Target: a mean nearest-neighbour distance of 1.932 Å for AlInO3 (P6_3/mmc), within 0.001 Å, to be reached by adjusting the biaxial strain in the (0001) plane. Runs use PET-OMAD-S in UPET. The settings open to us are limited to -1.5, -0.75, 0, +0.75 and +1.5 %.

The first run, at 0 %, gives 1.942 Å. Current result too high, and stretching a crystal usually moves its atoms apart, so the search moves to -0.75 %. Result: 1.937 Å. By a straight line through the last two points, the target lies at about -1.50 %. The run at -1.5 %, the closest setting available, gives 1.932 Å. The search ends with this run, as the result lies within the tolerance.